# Choosing one of the films that contain germanium by its ionisation energy

My aim was to find a crystal among 8 films that contain germanium with an ionisation energy of 4.81 eV, allowing a deviation of 0.10 eV. Each candidate was calculated separately with PBE+D3 in CP2K 2026.2. For each candidate, the mean nearest-neighbour distance is known from earlier calculations, as shown in the following table.

```
candidate         crystal structure    film  mean nearest-neighbour distance (Å)
Ge3N4(0001)                  P6_3/m   6.2 Å                                 1.80
GeO2(001)                  P4_12_12   5.4 Å                                 1.72
Si2Ge3C(100)                   Imm2   3.6 Å                                 2.12
Si2GeSnC2(11-20)               P3m1   7.1 Å                                 1.98
BaGeF6(11-20)                  R-3m  11.2 Å                                 1.96
GeSnO4(010)                    Cmmm  10.0 Å                                 1.96
SiGeO4(010)                      Pc   5.1 Å                                 1.66
Ge2SnPb(11-20)                 P3m1   4.5 Å                                 2.70
```

Since earlier results for films that contain germanium show that a larger mean nearest-neighbour distance mostly means a lower ionisation energy, I used the mean nearest-neighbour distance to decide where to look next. I began the search with BaGeF6(11-20) and obtained 8.96 eV. To bring the result down, I went to Ge2SnPb(11-20), which has a larger mean nearest-neighbour distance (2.70 Å). Its result was 4.76 eV. That meets the target of 4.81 eV within the tolerance, so this is the crystal I wanted, found after two runs.